## Screening crystals that contain gallium for a target minimum optical phonon frequency

To find which of 13 crystals that contain gallium has a minimum optical phonon frequency of 90.74 cm⁻¹ within 3.00 cm⁻¹, I calculated the minimum optical phonon frequency for one candidate at a time with PBE in the unnamed code.

For each candidate, the mean nearest-neighbour distance is known from earlier work. The table lists them.

```
candidate   structure  mean nearest-neighbour distance (Å)
GaIn2N3          Imm2                               2.0435
AlGa4Sb5        I-4m2                               2.6918
K2NaGaAs2        Ibam                               2.8963
AlGa2SbAs2       P3m1                               2.5172
BaMgGa4          Pmmm                               2.7558
AlGa2InO6          R3                               1.9489
ScAlGaBiO6         R3                               1.9972
BaSrGa4          Pmmm                               2.8691
Ga3In2P5           C2                               2.4253
GaInCu2O4       P-3m1                               1.9225
ScGaIn2N4          Cm                               2.0546
AlGaCu2S4         I-4                               2.2979
Sc4GaN5          C2/m                               2.2167
```

What helps in picking candidates is that, for crystals that contain gallium, earlier results mostly pair a larger mean nearest-neighbour distance with a lower minimum optical phonon frequency.

1. First up is BaSrGa4, with a minimum optical phonon frequency of 67.77 cm⁻¹.
2. That is too low, so the next candidate should have a smaller mean nearest-neighbour distance: AlGa2SbAs2, with 2.5172 Å. It gives 48.33 cm⁻¹.
3. So AlGa2SbAs2 didn't follow the trend. Its result is further off, and the mean nearest-neighbour distance is evidently not all that counts. To bring the value up, the next candidate needs a smaller mean nearest-neighbour distance. That is ScGaIn2N4, with 2.0546 Å, which gives 91.31 cm⁻¹.

So this crystal is the one, found after three runs.